### Mean nearest-neighbour distance of ZrPtS4 (P2/m) as a function of biaxial strain in the (100) plane

Which biaxial strain in the (100) plane gives ZrPtS4 (P2/m) a mean nearest-neighbour distance of 2.4411 Å, within 0.0007 Å? This is found by calculation, with PBE+D3(BJ) in the unnamed code. The available settings are -4.5, -3, -1.5 and 0 %, and no others.

Starting at 0 %, the value comes out at 2.4511 Å.

The value so far is too high. Since stretching a crystal usually moves its atoms apart, the next setting is -3 %, on the side this points to. It gives 2.4408 Å. This is close enough, and the search ends.